At which pressure does PF3 (P6_3) have a volume per atom of 15.688 Å³, within 0.200 Å³? To be answered by rev-vdW-DF2 calculations in Quantum ESPRESSO 7.5. Runs are available only at 0, 1, 2, 3 and 4 GPa.

Initial setting 0 GPa, result 18.154 Å³. The result is too high, and pressure lowers the volume per atom. That points to 2 GPa, which was run next and gives 14.704 Å³. A line through the last two results gives about 1.4 GPa. Nearest setting is 1 GPa, result 15.774 Å³. That meets the tolerance. No further runs needed.